Search for the strain along [1-100] under uniaxial stress that gives NiO (R-3m) a target density

The question is at which strain along [1-100] under uniaxial stress the density of NiO (R-3m) reaches 6.87 g/cm³, within 0.01 g/cm³. Calculations with HSE06 in the unnamed code answer it. Calculations can be performed at -3, -2, -1 and 0 % and at no other setting.

At 0 %, the first run gives 6.82 g/cm³. Status: the value is too low. Known relation: stretching a crystal usually lowers its density. Next setting: −1 %. Result: 6.84 g/cm³. The result moved toward the target but did not reach it. So the search continues to −3 %. It gives 6.90 g/cm³. The last two results define a straight line. It meets the target near −2.0 %. The next run is at −2 %, the nearest available setting, and gives 6.87 g/cm³. The tolerance is met. The search concludes with four runs in total.